### Finding the biaxial strain in its plane at which Bi2Te3 (single layer) reaches a given maximum zone-centre phonon frequency without LO shift

In this exercise, the biaxial strain in its plane is varied until the maximum zone-centre phonon frequency without LO shift of Bi2Te3 (single layer) equals 142 cm⁻¹ within 1 cm⁻¹. The values are calculated with PET-OMat-S+D3(BJ) using UPET 0.3.1. The admissible settings for a run are -1, 0, +1 and +2 %. No other values can be treated.

At 0 %, the initial run gives 148 cm⁻¹.

This is too high. With a single run the direction is not yet known, so a second run is made at −1 %. It gives 152 cm⁻¹.

The value has moved the wrong way, so the next setting, +1 %, lies on the other side. It gives 143 cm⁻¹.

This agrees with the target within the tolerance, and the search concludes.

The runs described above are collected in the following table, in the order in which they were carried out.

| strain (%) | max. phonon at Γ, no LO shift (cm⁻¹) |
|---|---|
| 0 | 148 |
| −1 | 152 |
| 1 | 143 |